Target: a density of 7.886 g/cm³ for NiAs (NiAs type), within 0.010 g/cm³. Variable: biaxial strain in the (10-10) plane. Method: PBEsol in VASP. Runs are available only at -1, 0, +1 and +2 %.

At -1 % the result is 8.049 g/cm³.

Stretching a crystal usually lowers its density. With the value too high, the next run uses +1 % and gives 7.925 g/cm³.

From a straight line through the two latest results, the target is expected near +1.6 %. At +2 %, the nearest setting available, the result is 7.859 g/cm³.

Settings +1 % and +2 % are neighbours, and the target 7.886 g/cm³ falls between their results. Both lie outside the tolerance, so no setting is accepted. +2 % comes closest, with 7.859 g/cm³. By linear interpolation the target corresponds to roughly +1.6 %.